Progress on finding the biaxial strain in the (0001) plane that gives Ga3AlN4 (P3m1) the wanted maximum zone-centre phonon frequency without LO shift

The question for this part of the work was at what biaxial strain in the (0001) plane the maximum zone-centre phonon frequency without LO shift of Ga3AlN4 (P3m1) comes to 753.3 cm⁻¹, within 0.9 cm⁻¹. We answered it with PET-MAD-S 1.6 calculations in UPET. The set of settings we were able to run comprises 0, +1, +2 and +3 % and nothing else.

A first run at 0 % yielded 767.3 cm⁻¹. After the first run, made at an extreme of the range, came out too high, the direction of the search was fixed, and the following run at +2 % produced 753.9 cm⁻¹. Since this is within the tolerance, the search was complete.